# Screening of crystals that contain rhodium by maximum atomic spin moment

Which of 16 crystals that contain rhodium has a maximum atomic spin moment of 3.78 μB, within 0.10 μB? Candidates were calculated one at a time with PBE in VASP 6.6.1. For each candidate the density of states near the Fermi level was known from earlier calculations, as listed in the following table.

```json
[
  {"candidate": "MnRh (CsCl type)", "DOS within 0.2 eV of the Fermi level (states/eV per atom)": 0.801},
  {"candidate": "CoRhRu (Imm2)", "DOS within 0.2 eV of the Fermi level (states/eV per atom)": 1.242},
  {"candidate": "FeRh2Sb (I4/mmm)", "DOS within 0.2 eV of the Fermi level (states/eV per atom)": 0.733},
  {"candidate": "Co3Rh (P-6m2)", "DOS within 0.2 eV of the Fermi level (states/eV per atom)": 1.030},
  {"candidate": "MnCd2Rh (Heusler)", "DOS within 0.2 eV of the Fermi level (states/eV per atom)": 0.657},
  {"candidate": "FeRh (CsCl type)", "DOS within 0.2 eV of the Fermi level (states/eV per atom)": 1.019},
  {"candidate": "TiMnRh2 (Heusler)", "DOS within 0.2 eV of the Fermi level (states/eV per atom)": 0.328},
  {"candidate": "Co2AgRh (P3m1)", "DOS within 0.2 eV of the Fermi level (states/eV per atom)": 0.798},
  {"candidate": "CoRh (WC type)", "DOS within 0.2 eV of the Fermi level (states/eV per atom)": 1.121},
  {"candidate": "Fe5CoRh4 (P4/m)", "DOS within 0.2 eV of the Fermi level (states/eV per atom)": 0.962},
  {"candidate": "NiCuRh (Fmm2)", "DOS within 0.2 eV of the Fermi level (states/eV per atom)": 1.361},
  {"candidate": "Co2NiRh (R-3m)", "DOS within 0.2 eV of the Fermi level (states/eV per atom)": 1.328},
  {"candidate": "Co2RhIr (R-3m)", "DOS within 0.2 eV of the Fermi level (states/eV per atom)": 1.501},
  {"candidate": "CoRh (P-3m1)", "DOS within 0.2 eV of the Fermi level (states/eV per atom)": 1.375},
  {"candidate": "Co4Ni2Rh (R3m)", "DOS within 0.2 eV of the Fermi level (states/eV per atom)": 1.277},
  {"candidate": "Fe2PdRh (P4/mmm)", "DOS within 0.2 eV of the Fermi level (states/eV per atom)": 1.061}
]
```

Previous results for crystals that contain rhodium indicated that the maximum atomic spin moment mostly fell as the density of states near the Fermi level rose, those with a higher density of states near the Fermi level having a smaller maximum atomic spin moment. The search followed this.

1. The first candidate was CoRh (P-3m1), with a maximum atomic spin moment of 1.78 μB.
2. Since the value fell short of the target, FeRh2Sb, with its lower density of states near the Fermi level of 0.733 states/eV per atom, was taken next, giving 2.90 μB.
3. The result was too low. Next came TiMnRh2, with a lower density of states near the Fermi level of 0.328 states/eV per atom, which gave 3.77 μB.

This crystal met the target within the tolerance, so the search ended here.